We want the pressure at which the band gap of Na2S (antifluorite) reaches 5.92 eV, within 0.04 eV. GLLB-SC calculations in GPAW 26.7.0 answer this. Before these calculations we relax all structures with PBEsol. Our data set gives results at 0, 2, 4 and 8 GPa only.

The first run, at 0 GPa, gives 5.71 eV. With the first run placed at the extreme end of the range and its result too low, the search could only move in one direction. 2 GPa was therefore tried next, giving 5.93 eV. This is close enough. We end the search here.